The question here is which of 16 crystals of four elements has a transverse speed of sound of 2.18 km/s, within 0.08 km/s. The transverse speed of sound was calculated with PET-OMat-S in UPET 0.3.1, for one candidate at a time. The following table gives the known mean atomic mass of each candidate.

```
candidate	mean atomic mass (u)
ZnAg2SiSe4 (I-4)	78.1
Li6Sb2SeS5 (P1)	37.5
Ta2VMoP4 (Pm)	79.1
Sc2AlInN4 (Fmmm)	36.0
K2InCoF6 (Fm-3m)	36.6
Ag2As2PBr (Pmn2_1)	79.4
Al3Ga3Sb4As2 (Cm)	77.2
YHf3Mn3Ge6 (P6mm)	94.2
Zn3Cd2TeS4 (R3m)	67.7
CoCuPdPt (Pmmm)	106.0
NaLaW2Se8 (I-4)	96.8
Cr2Cu2AsP (P4mm)	56.2
CaY2TeSe3 (Pm)	83.2
TiVMnNi (P4mm)	53.1
In2B3Sb3As2 (Cm)	77.7
KSbN2O8 (R-3)	26.4
```

In earlier results for crystals of four elements, the mean atomic mass and the transverse speed of sound mostly move in opposite directions, so that a higher mean atomic mass goes with a lower transverse speed of sound. We use this to pick candidates.

1. The search begins with Sc2AlInN4. Its transverse speed of sound is 4.78 km/s.
2. This is above the target, so we turned to CoCuPdPt, whose mean atomic mass of 106.0 u is higher. Its result is 2.19 km/s.

This crystal is the one we were looking for, and the search ends here.